# Lattice parameter c of Bi2Se3 (R-3m) as a function of pressure

The aim is to find the pressure at which the lattice parameter c of Bi2Se3 (R-3m) reaches 27.13 Å, within 0.06 Å. This is determined with PBE+D3(BJ) calculations in VASP. Runs are available at 0, 1.5, 3 and 6 GPa and at no intermediate or further settings.

The first run, at 0 GPa, gives 28.42 Å. So far the result is too high. From physics, pressure usually shortens the lattice parameters. Accordingly, 3 GPa was run next, and it gave 27.58 Å. A linear estimate from the last two results gives about 4.6 GPa. The closest setting that can be used is 6 GPa, and it gives 27.13 Å. The result is within the tolerance, which ends the search. In total, three runs were needed.